# Strain along [001] under uniaxial stress and the density of ThGa (Pnma)

Goal: find the strain along [001] under uniaxial stress at which the density of ThGa (Pnma) reaches 9.67 g/cm³, within 0.01 g/cm³. Calculations with r2SCAN in the unnamed plane-wave code are used to answer this. Of all possible settings, only -1.5, -0.75, 0, +0.75 and +1.5 % can be used in a run.

Run 1, at 0 %, comes out at 9.74 g/cm³.

With the value too high and the fact that stretching a crystal usually lowers its density, +1.5 % is the next setting to run. It yields 9.68 g/cm³. That is within tolerance, so the search stops here.